The question is which pressure brings the mean nearest-neighbour distance of ScTaPb2O6 (P4/mmm) to 2.128 Å, within 0.002 Å. Calculations with PET-MAD-S 1.6 in UPET answer it. The set of possible settings is limited to 0, 4, 8 and 16 GPa.

Run one is at 0 GPa. It gives 2.141 Å. The value so far is too high. It is known that pressure usually brings the atoms closer together. This points to 8 GPa. The run there gave 2.115 Å.

The linear estimate from the last two runs is about 4.0 GPa. The closest setting on offer is 4 GPa. The result is 2.127 Å. The search is done. The setting 4 GPa gives 2.127 Å, which meets the target.